Goal: which of 8 films that contain zinc has a band gap of 1.654 eV, within 0.100 eV? Band gap calculated one candidate at a time, with LDA in SIESTA 5.4.2. The table lists the mean nearest-neighbour distance for each candidate. These values come from earlier calculations.

| candidate | crystal structure | film | mean nearest-neighbour distance (Å) |
|---|---|---|---|
| Zn3TeSe2(10-10) | – | 10 Å, Te at the surface | 2.4574 |
| BaZnAsF(100) | P4/nmm | 6.3 Å | 2.4807 |
| Nb2Zn3Cd3(111) | – | 9 Å, Cd at the surface | 2.6676 |
| ZnSe(11-20) | wurtzite | 7.9 Å | 2.3948 |
| Hf4ZnSn(010) | C2/m | 3.6 Å | 2.7942 |
| MgZnSeS(11-20) | P3m1 | 12.1 Å | 2.3714 |
| ZnSiO3(100) | C2/m | 5.9 Å | 1.7885 |
| ZnSiN2(11-20) | P3m1 | 6.1 Å | 1.7470 |

Among films that contain zinc, earlier results link a larger mean nearest-neighbour distance to a smaller band gap in most cases. The choice follows this. Zn3TeSe2(10-10) first. Result: 1.213 eV. Under target, so smaller mean nearest-neighbour distance next. Candidate MgZnSeS(11-20), mean nearest-neighbour distance 2.3714 Å. Result: 2.534 eV. Linear estimate: mean nearest-neighbour distance near 2.4287 Å. Nearest remaining candidate is ZnSe(11-20), at 2.3948 Å. Got 2.382 eV. Result: none. Wanted a crystal with a mean nearest-neighbour distance between 2.3948 Å and 2.4574 Å. This follows from the results so far and the rule that guided the search. No remaining candidate has a value there. Zn3TeSe2(10-10) was nearest, at 1.213 eV.